Here we ask which of 11 crystals that contain magnesium comes within 3.0 cm⁻¹ of a minimum optical phonon frequency of 71.4 cm⁻¹. Calculations with PBEsol in VASP are run for one candidate after another.

The table below lists the mean atomic mass of each candidate, which is already known.

| candidate | structure | mean atomic mass (u) |
|---|---|---|
| NaMgHBr2 | Pmmm | 41.6 |
| Cs2Mg2SbP | P4mm | 77.9 |
| MgZn2SeS2 | Imm2 | 49.7 |
| MgZn2Cd3S6 | P3m1 | 57.1 |
| Mg7ZnSe8 | Cmmm | 54.2 |
| NaMgP | P4/nmm | 26.1 |
| MgZnS2 | R3m | 38.5 |
| MgCd2Te2S | I-4m2 | 89.4 |
| CaMg2ZnCd2Se6 | Cm | 71.1 |
| MgZn2Cu | Heusler | 54.7 |
| MgZnO2 | Fmm2 | 30.4 |

Among crystals that contain magnesium, a higher mean atomic mass usually goes with a lower minimum optical phonon frequency, according to earlier results. This helps us decide which candidate to try next.

1. First up is MgCd2Te2S. Its minimum optical phonon frequency is 37.8 cm⁻¹.
2. We are too low, which points to a crystal with a lower mean atomic mass. With 71.1 u, CaMg2ZnCd2Se6 fits, and it gives 27.5 cm⁻¹.
3. CaMg2ZnCd2Se6 did not behave as the rule of thumb suggested: its result moved away from the target. So the mean atomic mass is not the whole story, and we keep searching. We are too low, which points to a crystal with a lower mean atomic mass. With 38.5 u, MgZnS2 fits, and it gives 69.4 cm⁻¹.

This is the crystal we were looking for.